# Which of the crystals of space group P-62m that contain germanium has the wanted elastic constant C13

There are 11 crystals of space group P-62m that contain germanium to choose from. The aim is an elastic constant C13 of 125.46 GPa, within 4.00 GPa. Candidates are calculated one after the other with SevenNet-0 in SevenNet 0.13.0. The following table lists the mean nearest-neighbour distance of the candidates. Each value is taken from earlier calculations.

```
candidate	mean nearest-neighbour distance (Å)
TiReGe	2.58
Zr3Co3Si2Ge	2.54
Hf3Fe3Ge2Pb	2.57
LaFeGe	2.73
Ta3V7Ge6	2.53
Ni6Si2Ge	2.36
Pt6SiGe2	2.49
Fe6Ge2B	2.29
CoWGe	2.41
MgFeGe	2.54
ScNiGe	2.58
```

Earlier results for crystals of space group P-62m that contain germanium help here. In them, mean nearest-neighbour distance and elastic constant C13 mostly move in opposite directions. The choice of candidate follows from this.

1. The search begins with ScNiGe, which gives 116.73 GPa.
2. Since the result is too low, the next candidate has a smaller mean nearest-neighbour distance. It is Hf3Fe3Ge2Pb, whose mean nearest-neighbour distance is 2.57 Å. The calculation gives 85.64 GPa.
3. The result for Hf3Fe3Ge2Pb moved away from the target. This goes against the rule of thumb. So the mean nearest-neighbour distance is not all that counts. The search goes on. Since the result is too low, the next candidate has a smaller mean nearest-neighbour distance. It is Pt6SiGe2, whose mean nearest-neighbour distance is 2.49 Å. The calculation gives 162.91 GPa.
4. A straight line through the last two results puts the target at a mean nearest-neighbour distance of about 2.53 Å. Among the remaining candidates, Ta3V7Ge6 comes nearest, at 2.53 Å. It gives 126.38 GPa.

This crystal meets the target within the tolerance. No further candidates are needed.